Finding the pressure that gives TiSiO4 (P2/c) the lattice parameter b I want

The aim is to locate the pressure for which the lattice parameter b of TiSiO4 (P2/c) comes to 5.1003 Å within 0.0040 Å, using PBEsol in VASP. We can run the calculation at 0, 4, 8 and 16 GPa and at no other setting.

Starting at 0 GPa, the calculation yields 5.1755 Å. The value so far is too high, and since pressure usually shortens the lattice parameters, the next setting to try is 8 GPa, which gives 5.1343 Å.

A straight line through the last two runs reaches the target at about 14.6 GPa. The nearest available setting is 16 GPa, which gives 5.1014 Å. That is within the tolerance of the target, so the search stops here.